**The biaxial strain in the (010) plane that gives ScAlO3 (Pnma) a chosen strain normal to the plane**

The question here is at which biaxial strain in the (010) plane the strain normal to the plane of ScAlO3 (Pnma) reaches -1.79 %, within 0.20 %. It is answered with rigid-ion Morse calculations in LAMMPS. For this question the available runs cover -1.5, -0.75, +0.75 and +1.5 % only.

At -0.75 %, the starting point, the calculation yields 0.87 %. Given that a crystal that is stretched in a plane usually gets thinner across it, a result that is too high calls for a move toward +0.75 %. The run there gives -0.86 %. A straight line through the last two runs reaches the target at about +1.56 %. The nearest available setting is +1.5 %, which gives -1.70 %. This meets the target of -1.79 % within the tolerance, and the search is complete.